The search concerns 11 crystals of space group P-3m1. The aim is to find one with a formation energy of -0.6996 eV/atom ± 0.1000 eV/atom, calculating the candidates one at a time with PBE in VASP 6.6.1. Earlier calculations provide the following mean nearest-neighbour distance for the candidates.

| candidate | mean nearest-neighbour distance (Å) |
|---|---|
| Co2NiSi3 | 2.400 |
| CaLi2Ag3 | 2.766 |
| ZrHfW2N4 | 2.226 |
| YScV2O6 | 2.023 |
| Al2GaAs3 | 2.661 |
| SrNbAl2O6 | 1.929 |
| Rb2PtC2 | 2.189 |
| Ge2PbTe3 | 3.063 |
| YSc2BiO6 | 2.132 |
| RbAgBr2 | 3.093 |
| CrWMo2N4 | 2.134 |

In earlier results for crystals of space group P-3m1, the mean nearest-neighbour distance and the formation energy mostly rise together: a larger mean nearest-neighbour distance comes with a higher formation energy. The search uses this.

The search starts with Co2NiSi3, which gives -0.3774 eV/atom.

This is too high, so a crystal with a smaller mean nearest-neighbour distance is next: ZrHfW2N4, with 2.226 Å. It gives -0.7694 eV/atom.

ZrHfW2N4 gives -0.7694 eV/atom and satisfies the requirement. In total, two runs were made.